The search covered 8 point defects in crystals that contain silicon, and the aim was a gap between filled and empty levels of 2.56 eV, within 0.10 eV. The gap between filled and empty levels was obtained for each candidate in turn with HSE06 in the unnamed plane-wave code.

For each candidate, the distance to the site's neighbours was available from previous calculations, as the table shows.

| candidate | crystal structure | defect | mean distance to neighbours (Å) |
|---|---|---|---|
| HfSiO4 | I4_1/amd | Ba-doped, cell of 48 atoms | 2.461 |
| ZnAg2SiO4 | Pc | As-doped, cell of 32 atoms | 2.351 |
| Bi2SiO5 | Cmc2_1 | Ti-doped, cell of 32 atoms | 2.206 |
| Ag2SiTe3 | Cmc2_1 | Pb-doped, cell of 36 atoms | 3.156 |
| SiN2 | Pa-3 | Tl-doped, cell of 48 atoms | 2.141 |
| SiO2 | rutile | 25% Se | 1.964 |
| CaSiO3 | cubic perovskite | Se-doped, cell of 40 atoms | 2.176 |
| SiC | P6_3mc | 3.12% Sn | 2.067 |

For point defects in crystals that contain silicon, earlier work had found that the gap between filled and empty levels tended to be smaller when the distance to the site's neighbours was larger. This served as a guide in choosing candidates.

1. Starting with Ba-doped HfSiO4, the calculation gave 0.68 eV.
2. The result fell short of the target, and a candidate with a smaller distance to the site's neighbours was chosen, SiO2 with 25% Se at 1.964 Å. This gave 3.20 eV.
3. A straight line through the two most recent results met the target at a distance to the site's neighbours of about 2.090 Å. Since SiC with 3.12% Sn came nearest with 2.067 Å, it was taken next and gave 2.51 eV.

With this, the crystal in question had been found, and the search concluded.